Adjusting the strain along [100] under uniaxial stress to reach a set mean nearest-neighbour distance in Zr2HfTiO8 (Pm)

Using PET-MAD-S 1.6 in UPET, we determined the strain along [100] under uniaxial stress required for the mean nearest-neighbour distance of Zr2HfTiO8 (Pm) to equal 1.9322 Å within 0.0005 Å. Runs are available at 0, +1.2, +2.4 and +3.6 % and at no other settings.

The first calculation, at 0 %, gave 1.9288 Å.

The value obtained so far was too low. Since stretching a crystal usually moves its atoms apart, the next run used +2.4 %, which gave 1.9354 Å.

From a linear estimate through the last two runs, the target should be reached at roughly +1.2 %. At +1.2 %, the closest accessible setting, the value was 1.9322 Å.

The result is within the tolerance, and no further runs were needed. In total the search took three runs.

A complete record of these runs, given in the order in which they were performed, appears in the table below.

| strain (%) | mean nearest-neighbour distance (Å) |
|---|---|
| 0 | 1.9288 |
| 2.4 | 1.9354 |
| 1.2 | 1.9322 |